**On the strain along [100] under uniaxial stress required for a given mean nearest-neighbour distance of SiGe3O8 (Immm)**

The question considered here is which strain along [100] under uniaxial stress gives SiGe3O8 (Immm) a mean nearest-neighbour distance of 1.838 Å, to within 0.001 Å. It is answered with PBE calculations carried out in Quantum ESPRESSO. The set of settings at which calculations were possible is limited to -3.6, -2.4, -1.2 and 0 %.

Calculated at 0 %, the value is 1.847 Å. The search has so far produced a value that is too high. As stretching a crystal usually moves its atoms apart, the next run is made at −1.2 %, which returns 1.838 Å. This lies within the tolerance around the target of 1.838 Å, and the search ends after two runs.